Dependence of the density of ZnBeSe2 (R3m) on biaxial strain in the (0001) plane

At which biaxial strain in the (0001) plane does the density of ZnBeSe2 (R3m) come to 4.857 g/cm³, within a tolerance of 0.005 g/cm³? This is established through calculations with PBEsol using Quantum ESPRESSO. Only the settings 0, +0.5, +1 and +1.5 % are accessible to calculation.

An initial calculation at 0 % yields 4.926 g/cm³. It is known that stretching a crystal usually lowers its density. As the value at this stage is too high, the search proceeds to +1 %, which gives 4.855 g/cm³. The target is thereby reached within the tolerance, and the search closes after two runs.